A search over biaxial strain in the (001) plane for the wanted minimum optical phonon frequency of SrCl2 (fluorite)

Here is the question. At which biaxial strain in the (001) plane does the minimum optical phonon frequency of SrCl2 (fluorite) reach 154.96 cm⁻¹, within 0.80 cm⁻¹? We answer it with LDA calculations in SIESTA 5.4.2. The catch is that runs exist for 0, +1, +2 and +3 % and for nothing in between.

First try: 0 %. That gives 160.46 cm⁻¹. With the extreme setting yielding an excessive value in the first run, the remaining candidates all lie on a single side. The subsequent calculation at +2 % returns 149.59 cm⁻¹. From a straight line through the last two runs, the target sits at roughly +1.0 %. Running at +1 %, the closest option, gives 154.88 cm⁻¹. That is close enough to the target. The search took three runs.